For Ti2SiGe (Pmmm), the aim was to find the pressure at which the density of states near the Fermi level came to 0.565 states/eV per atom, to within 0.006 states/eV per atom. This was done by calculations with optB88-vdW, using VASP. Only the settings 0, 5, 10 and 15 GPa were open to calculation.

Starting at 0 GPa, the calculation gave 0.621 states/eV per atom.
The first run used the extreme setting at one end of the available range, and its value was already too high. Only settings on one side of it could therefore bring the value down, and the next run used 10 GPa, which gave 0.554 states/eV per atom.
The runs at 0 GPa and 10 GPa enclosed the target. The next setting, 5 GPa, was taken from between them and gave 0.583 states/eV per atom.
5 GPa and 10 GPa were neighbouring settings, and the target of 0.565 states/eV per atom lay between their results, yet neither came within the tolerance. The closer was 10 GPa, with 0.554 states/eV per atom. A straight line between the two results reached the target at about 8.1 GPa.

All calculations mentioned in this section appear below, listed in the sequence in which they were run.

| pressure (GPa) | DOS within 0.2 eV of the Fermi level (states/eV per atom) |
|---|---|
| 0 | 0.621 |
| 10 | 0.554 |
| 5 | 0.583 |